The question here is which pressure brings the lattice parameter c of ReWO6 (P4/mmm) to 7.57 Å within 0.01 Å. It is answered with PBE calculations in VASP. The choice is limited to 0, 3, 6, 9 and 12 GPa, because runs were possible only at these settings.

A first run at 0 GPa results in 7.63 Å. Up to this point the value was too high. It is known that pressure usually shortens the lattice parameters, so the search moved to 6 GPa and obtained 7.57 Å. This meets the target within the tolerance, which ended the search.